The question here is the share of P replaced by Sb at which InP (zinc blende) attains a lattice parameter a of 6.466 Å, within 0.030 Å, and it is answered by calculations with LDA in SIESTA 5.4.2. Runs could be performed at 0, 25, 50, 75 and 100 % and at no other settings.

To begin with, a run at 25 % gives 6.005 Å.
Too low as it stands, the result leaves the direction open, so the next run is placed at 75 %. It gives 6.314 Å.
By a linear estimate from the last two runs, the target lies at about 100 %. At 100 %, the nearest setting available, the value is 6.469 Å.
That result is within the tolerance, and no further runs were needed.